# Finding the right mean nearest-neighbour distance among crystals of space group P-4m2 that contain oxygen

We looked among 11 crystals of space group P-4m2 that contain oxygen for one whose mean nearest-neighbour distance came to 2.05 Å, within 0.02 Å, calculating one candidate after another with PBEsol in VASP. The known mean atomic mass of the candidates is shown in the following table.

```
candidate,mean atomic mass (u)
Na3Ag3I2O2,67.84
TiGeO4,30.75
ScTaO4,48.32
Gd2O3,72.50
MgHgO2,64.22
BiSbO4,65.79
HfVRu2O8,46.63
Hf4SiGeSn2O16,54.50
CdCoO2,50.84
InSbO4,50.10
Y2Cr2S3O3,42.60
```

The choice of candidates drew on a pattern seen earlier in crystals of space group P-4m2 that contain oxygen: where the mean atomic mass was higher, the mean nearest-neighbour distance was mostly larger as well. The first candidate was Gd2O3, with a mean nearest-neighbour distance of 2.29 Å. The value was too high, pointing to a lower mean atomic mass. The next candidate, Hf4SiGeSn2O16 with 54.50 u, gave 1.86 Å. A linear estimate from the last two results pointed to a mean atomic mass of roughly 62.45 u. The closest candidate left was MgHgO2 (64.22 u), which gave 2.05 Å. This crystal met the target, and the search ended there.